Selecting from crystals that contain tin by density of states near the Fermi level

rev-vdW-DF2 calculations in VASP, one candidate at a time, are used to find which of 10 crystals that contain tin has a density of states near the Fermi level of 0.456 states/eV per atom to within 0.010 states/eV per atom. All geometries come from a prior relaxation with PBE+D3(BJ).

The mean atomic mass is already known for every candidate:

<table>
<tr><th>candidate</th><th>structure</th><th>mean atomic mass (u)</th></tr>
<tr><td>ReSnTe2S2</td><td>P-6m2</td><td>104.04</td></tr>
<tr><td>SnBi2P2I2</td><td>R3m</td><td>121.77</td></tr>
<tr><td>TiSn2Se6</td><td>R-3</td><td>84.35</td></tr>
<tr><td>Sn2TeSeS2</td><td>P3m1</td><td>84.69</td></tr>
<tr><td>TaSnSe4</td><td>P2/m</td><td>102.59</td></tr>
<tr><td>TaSn2Se6</td><td>P-3m1</td><td>99.13</td></tr>
<tr><td>ZrSnSe2S2</td><td>Pm</td><td>72.00</td></tr>
<tr><td>TaSnSe4</td><td>P-3m1</td><td>102.59</td></tr>
<tr><td>VSnSe4</td><td>P-3m1</td><td>80.92</td></tr>
<tr><td>ZrSnSe2S2</td><td>Cm</td><td>72.00</td></tr>
</table>

Among crystals that contain tin, a higher mean atomic mass has mostly gone with a higher density of states near the Fermi level in earlier results. The search uses this to pick candidates.

First candidate: ReSnTe2S2, density of states near the Fermi level 0.571 states/eV per atom. Too high, so a crystal with a lower mean atomic mass is next: TiSn2Se6 (mean atomic mass 84.35 u). It gives 0.455 states/eV per atom. This crystal matches the target within the tolerance, which ends the search after two runs.